The question is which of 16 crystals of three elements comes within 0.1 mₑ of an effective hole mass of 1.5 mₑ. Calculations with PBEsol in Quantum ESPRESSO check one candidate at a time.

The table lists the band gap of every candidate, taken from earlier calculations.

```
candidate,structure,band gap (eV)
ZrGeO4,Pmma,2.40
Mg3Zn3P4,P-43m,0.77
ZnCd7Se8,P3m1,0.51
Li3AlN2,I4_1/amd,0.50
CrMoO6,Amm2,1.49
Na4IF3,Pm-3m,4.48
SrCa2F6,P-3m1,6.99
Be2TeSe,I-42d,2.02
Zn2CdS3,I-4m2,1.55
TiInAu,half-Heusler,0.44
Zn5TeSe4,Imm2,0.87
Al2Ga3As5,I-4m2,0.91
KLaTe2,R-3m,1.48
Al5GaN6,P31m,3.68
CaPbO2,Pmma,1.35
SrLiP,P-62m,1.21
```

The choice follows a trend seen in earlier results for crystals of three elements. Those with a larger band gap mostly have a larger effective hole mass. The candidate Al5GaN6 goes first and gives 0.6 mₑ. Since the value is too low, we choose SrCa2F6, whose band gap is larger at 6.99 eV. Its result is 2.4 mₑ. Since the value is too high, we choose Na4IF3, whose band gap is smaller at 4.48 eV. Its result is 1.4 mₑ. That is within the tolerance, so this crystal is the one sought. The search stops here.